## The biaxial strain in the (001) plane that gives Cd2SeS (P-4m2) a chosen density

The target is a density of 5.301 g/cm³ for Cd2SeS (P-4m2), within 0.020 g/cm³. The setting to vary is biaxial strain in the (001) plane. Each run uses Stillinger-Weber in LAMMPS 22 Jul 2025. The settings at which a calculation may be performed are restricted to -3, -1.5, 0, +1.5 and +3 %.

The first result is 5.221 g/cm³. It comes from the run at +1.5 %.

So far the result was too low. It is known that stretching a crystal usually lowers its density. That pointed to 0 % as the next setting. The run gave 5.315 g/cm³. The target is 5.301 g/cm³, and this is within the tolerance. We stop here.